## Search among crystals of three elements for a target band gap

We have been working through 9 crystals of three elements to find one with a band gap of 1.271 eV, within 0.100 eV, by calculating the band gap of each candidate in turn with HSE06 in VASP. The geometries entering these calculations come from an earlier relaxation with PBEsol.

The following table lists the candidates together with their mean atomic mass, known in advance.

| candidate | mean atomic mass (u) |
|---|---|
| Cd2As3I (C2/c) | 96 |
| Li2CuBr3 (P-3m1) | 53 |
| Ba3AgN (P6_3/mmc) | 107 |
| ScGa2N3 (P3m1) | 38 |
| Pt2BrN (P-4m2) | 121 |
| ZnCrTe2 (R-3m) | 93 |
| KLiTe (P4/nmm) | 58 |
| Ge2TeSe (R3m) | 88 |
| Zn4TeS3 (P3m1) | 61 |

Since earlier work on crystals of three elements found that a higher mean atomic mass usually accompanies a smaller band gap, the candidates were chosen with this in mind.

For Ba3AgN, the first candidate, the band gap turned out to be 0.000 eV. With the value below the target, we moved to Ge2TeSe, whose mean atomic mass of 88 u is lower, and found 0.617 eV. From a linear estimate based on the last two results we expected the target near a mean atomic mass of 68 u, so we took Zn4TeS3, the closest remaining candidate at 61 u, and obtained 1.296 eV. This is the crystal that was sought, so the search ended here after three runs.